Finding the biaxial strain in the (110) plane that gives ScPdSb (half-Heusler) a chosen band gap

Here the band gap of ScPdSb (half-Heusler) should come out at 0.34 eV, within 0.01 eV. The unknown is the biaxial strain in the (110) plane. We search for it with HSEsol runs in VASP 6.6.1. The structures were relaxed beforehand with PBEsol. The available settings are 0, +0.75, +1.5 and +2.25 %. No others can be run.

To begin, we take 0 %. This yields 0.50 eV. The first setting was the outermost one available. Its value was too high. So the remaining choices all lie on one side. We try +0.75 % next and obtain 0.42 eV. A straight line through the last two runs reaches the target at about +1.50 %. The nearest setting available is +1.5 %. It gives 0.34 eV. This is within the tolerance, so the search ends.